At what share of Si replaced by Ge is the lattice parameter c of Si2N2O (Cmc2_1) equal to 4.9075 Å, within 0.0100 Å? MS1 calculations in VASP 6.6.1 give the answer. The available settings are 0, 25, 50, 75 and 100 %, and no others can be run.

The search starts at 0 %, with a result of 4.8692 Å.

Starting at the extreme setting left a value that is too low. Every remaining setting lies on one side. The next run uses 25 % and gives 4.9320 Å.

Between 0 % and 25 % the result crosses 4.9075 Å, yet neither setting lands within the tolerance. No setting in between is available. The nearest result is 4.9320 Å, from 25 %. Interpolating linearly gives about 15 %.